Ba (bcc): basal-plane product of resistivity and mean free path as controlled by strain along [111] under uniaxial stress

The aim is to find the strain along [111] under uniaxial stress at which Ba (bcc) has a basal-plane product of resistivity and mean free path of 22.291 ×10⁻¹⁶ Ω m² (tolerance 0.100 ×10⁻¹⁶ Ω m²). Calculations were run with PBEsol in the unnamed code. The available settings are limited to -2.4, -1.2, +1.2 and +2.4 %.

The search begins at +1.2 %, which yields 23.657 ×10⁻¹⁶ Ω m². This is too high, and a single run does not show which direction to take, so a second run is made at -1.2 %. It gives 22.355 ×10⁻¹⁶ Ω m². That lies close enough to 22.291 ×10⁻¹⁶ Ω m², and the search stops after two runs.